## Searching crystals that contain indium for the desired bulk modulus

Among 9 crystals that contain indium, the one with a bulk modulus of 141.71 GPa, within 0.80 GPa, was sought by calculating one candidate after another with PBE+D3 in SIESTA.

For each candidate, the mean nearest-neighbour distance is already known from previous calculations and is shown below.

| candidate | mean nearest-neighbour distance (Å) |
|---|---|
| AlIn2Sb3 (I-4m2) | 2.78 |
| Al2GaIn2Sb5 (R3m) | 2.72 |
| In4SbAs3 (P-43m) | 2.70 |
| InAs (zinc blende) | 2.67 |
| InAgI4 (P2/m) | 2.97 |
| AlIn2N3 (I-4m2) | 2.06 |
| Al3InSb2As2 (Cmm2) | 2.58 |
| InSb (zinc blende) | 2.86 |
| InP (zinc blende) | 2.57 |

The choice of candidates was guided by a trend seen earlier for crystals that contain indium: where the mean nearest-neighbour distance is larger, the bulk modulus is mostly lower.

The first calculation, for Al2GaIn2Sb5, gives a bulk modulus of 47.14 GPa. Being too low, the result leads to InP, a candidate with a smaller mean nearest-neighbour distance of 2.57 Å. Its calculation gives 60.40 GPa. Since the result lies below the target, the next candidate has a smaller mean nearest-neighbour distance. It is AlIn2N3, at 2.06 Å, and it gives 142.12 GPa. This is the crystal that was sought, and the search ends here.